We want to find the strain along [010] under uniaxial stress at which ZrHfTi2O8 (Cm) has a mean nearest-neighbour distance of 1.8982 Å, to within 0.0007 Å, using r2SCAN in the unnamed code. The settings open to us are -3, -2, -1 and 0 %, and no runs are possible in between.

At -1 %, the first calculation yields 1.9033 Å. Our current value is too high. Physics points the way here: stretching a crystal usually moves its atoms apart. Following that, we moved to -2 % and obtained 1.8981 Å. This lies within the tolerance of the target, so the search ends here, after two runs.